**GaIn4Sb5 (Imm2) and share of Sb replaced by As: a step-by-step search for a wanted lattice parameter a**

The task is to find the share of Sb replaced by As at which GaIn4Sb5 (Imm2) has a lattice parameter a of 4.41 Å, give or take 0.02 Å. We use PBEsol+D3(BJ) in SIESTA 5.4.2 and try one setting after another. Only 0, 40, 60, 80 and 100 % are available as settings for the runs, and any answer must be chosen from among them.

The first run is made at 60 % and gives a value of 4.36 Å. The value is below the target. Since one run does not show the direction, we try 0 % next and get 4.54 Å. A straight line through the last two runs reaches the target at about 43 %. The nearest setting available is 40 %, and it gives 4.42 Å. That result is close enough to the target, 4.41 Å, and the search ends after three runs.